We had 10 crystals that contain beryllium and wanted one with a formation energy of −0.14 eV/atom, give or take 0.03 eV/atom. Each candidate took its own LDA calculation in GPAW, one after the other.

This was the mean atomic mass we already knew for each candidate:

```json
[
  {"candidate": "Be2SiSnN4", "structure": "Aem2", "mean atomic mass (u)": 27.61},
  {"candidate": "Ta3Be2", "structure": "P4/mbm", "mean atomic mass (u)": 112.17},
  {"candidate": "Be5CdTe3S3", "structure": "P3m1", "mean atomic mass (u)": 53.04},
  {"candidate": "Zn2BeS3", "structure": "P3m1", "mean atomic mass (u)": 39.33},
  {"candidate": "MgBePb2As4", "structure": "I-4", "mean atomic mass (u)": 93.43},
  {"candidate": "ZnBeS2", "structure": "P3m1", "mean atomic mass (u)": 34.63},
  {"candidate": "ZnBeS2", "structure": "P-4m2", "mean atomic mass (u)": 34.63},
  {"candidate": "MgBe3Ge4P8", "structure": "C2", "mean atomic mass (u)": 36.85},
  {"candidate": "ZnBeCdTe3", "structure": "P3m1", "mean atomic mass (u)": 94.93},
  {"candidate": "CaBe2P2", "structure": "P-3m1", "mean atomic mass (u)": 24.01}
]
```

Earlier results for crystals that contain beryllium showed that those with a higher mean atomic mass mostly had a higher formation energy. We used that to guide the choice.

We started with ZnBeCdTe3, which gave −0.32 eV/atom.

The value was too low. Next came Ta3Be2, a crystal with a higher mean atomic mass (112.17 u), and it gave −0.15 eV/atom.

That matched the target of −0.14 eV/atom, and the search ended after two runs.